Determination of the pressure that gave K2TeOF4 (Cmcm) the wanted lattice parameter a

For K2TeOF4 (Cmcm), the pressure was sought at which the lattice parameter a equalled 5.99 Å to within 0.02 Å. All runs used r2SCAN in VASP. Runs were possible only at 0, 5, 10 and 20 GPa.

Run one was done at 0 GPa and gave 6.25 Å.

It was known that pressure usually shortens the lattice parameters. As the current value was too high, the search moved to 5 GPa, which gave 6.07 Å.

Moving further in the same direction, a run at 10 GPa yielded 5.99 Å.

This satisfied the target value, 5.99 Å, within the tolerance. The search was stopped after three runs.